**Locating a crystal with a chosen substitution energy among silicon-doped crystals**

The question is which of 10 silicon-doped crystals has a substitution energy of 3.5 eV, within 0.2 eV. We calculate the substitution energy for one candidate at a time, with r2SCAN+rVV10 in the unnamed plane-wave code.

The following table gives, for each candidate, the change in volume per atom as found in earlier calculations.

| candidate | crystal structure | defect | change in volume (%) |
|---|---|---|---|
| AlGa2In3N6 | Cm | Si-doped, cell of 36 atoms | −0.6 |
| ZnS | zinc blende | Si-doped, cell of 32 atoms | 2.0 |
| Cu2ZnSnSe4 | I-42m | Si-doped, cell of 32 atoms | −0.5 |
| Fe | bcc | Si-doped, cell of 32 atoms | −1.0 |
| GeSe | Pnma | Si-doped, cell of 32 atoms | −0.4 |
| Al4Ga2Sb5As | P3m1 | Si-doped, cell of 48 atoms | 0.1 |
| LiNbO3 | R3c | Si-doped, cell of 40 atoms | −0.4 |
| InCuO2 | R-3m | Si-doped, cell of 28 atoms | −4.0 |
| Al2PbO4 | Ama2 | Si-doped, cell of 42 atoms | −0.6 |
| BN | zinc blende | Si-doped, cell of 54 atoms | 2.3 |

Previous results for silicon-doped crystals suggest a rule we can use here: a larger change in volume per atom mostly comes with a higher substitution energy. We pick candidates accordingly.

We begin with Si-doped AlGa2In3N6. Result: −0.5 eV.

Too low. The next candidate should have a larger change in volume per atom, so we take Si-doped BN, whose change in volume per atom is 2.3 %. Result: 5.4 eV.

A straight line through the last two results puts the target at a change in volume per atom of about 1.4 %. Of the remaining candidates, Si-doped ZnS (2.0 %) comes nearest. It gives 3.6 eV.

That meets the target of 3.5 eV, so the search stops with this crystal.